Using PBE in VASP, we search for the biaxial strain in the (010) plane at which the density of Si3Ge3N8 (C2) equals 4.572 g/cm³, give or take 0.007 g/cm³. Calculations are available only at -1, 0, +1 and +2 %, so the answer has to be one of these settings.

The first run, at 0 %, gives 4.614 g/cm³. Because stretching a crystal usually lowers its density and the current value is too high, the search moves to +1 %. The result there is 4.571 g/cm³. This is within the tolerance, so the search ends here.